### The ionisation energy of WSeS (single layer) as a function of biaxial strain in its plane, with a search for a target value

The question is which biaxial strain in its plane brings the ionisation energy of WSeS (single layer) to 5.338 eV within 0.004 eV. I calculate this with PBEsol in Quantum ESPRESSO. The available settings are -1, -0.5, 0, +0.5 and +1 %, and I have no runs between them.

The run at 0 % comes first and gives 5.382 eV. As the value is too high and one run leaves the direction open, my second run is at +0.5 %, with 5.402 eV. A linear estimate from the last two runs puts the target near -1.10 %, so I run at -1 %, the closest available setting. It gives 5.341 eV. It meets the target of 5.338 eV within the tolerance, so I made no further runs.